The question here is at which pressure the lattice parameter a of CaCuSO (Pmmm) reaches 3.50 Å, within 0.02 Å. I answered it with PBEsol calculations in CP2K. I should say that runs are possible at 0, 5, 10, 15 and 20 GPa and at nothing in between.

The first run was at 0 GPa, with a result of 3.66 Å. The value so far is too high. Since pressure usually shortens the lattice parameters, the next setting belongs on the side that corrects this, so I tried 5 GPa, which gives 3.51 Å. This result is close enough to 3.50 Å, so no further runs are needed. The search took two runs in total.